Screening crystals of three elements for a target band gap

The aim is to find, among 15 crystals of three elements, one with a band gap of 2.525 eV within 0.200 eV. Candidates are calculated one by one using revPBE in Quantum ESPRESSO 7.5. All structures were first relaxed with r2SCAN and then used unchanged in the calculations.

The candidates, with their known values of mean atomic mass, are as follows.

| candidate | structure | mean atomic mass (u) |
|---|---|---|
| CdPbTe2 | I4/mcm | 143.70 |
| Sc3Ga5N8 | P3m1 | 37.22 |
| Al3Sb2N | P3m1 | 56.41 |
| Na3SbS4 | I-43m | 39.87 |
| ZrSiO4 | F-43m | 30.55 |
| WMoS4 | Cmmm | 68.01 |
| SnSiO4 | P2_1/c | 35.13 |
| Na3SbO4 | I-43m | 31.84 |
| Ag2PbO2 | C2/c | 90.99 |
| HfNb3N4 | Imm2 | 64.15 |
| SiGeO4 | F-43m | 27.45 |
| Na3SbSe4 | I-43m | 63.33 |
| HfNb3N4 | C2/m | 64.15 |
| SnSiO4 | Cmmm | 35.13 |
| GeSnO4 | Cmmm | 42.56 |

The choice of candidate is guided by earlier results for crystals of three elements: in these, the mean atomic mass and band gap mostly move in opposite directions, so a higher mean atomic mass points to a smaller band gap.

The search starts with SnSiO4 (P2_1/c). Its band gap comes out at 2.310 eV.

Since the value is too low, ZrSiO4 is tried next because of its lower mean atomic mass of 30.55 u. Its result is 5.106 eV.

The result lies above the target. We therefore move to a higher mean atomic mass and try Na3SbO4 (31.84 u), which gives 2.463 eV.

This crystal meets the target of 2.525 eV, which concludes the search after three runs.